Using SIESTA with WC, we search for the pressure at which ZrHf4O10 (C2/m) has a lattice parameter b of 3.527 Å, to within 0.002 Å. Runs can be done at 0, 2.5, 5 and 10 GPa, but not at any setting in between or beyond.

Our starting point is 0 GPa, which gives 3.569 Å. So far the value is too high. Since pressure usually shortens the lattice parameters, the next setting to try is 2.5 GPa, which gives 3.557 Å. A straight line through the last two runs reaches the target at about 8.7 GPa. The nearest available setting is 10 GPa, which gives 3.526 Å. This lies within the tolerance, and we stop here after three runs.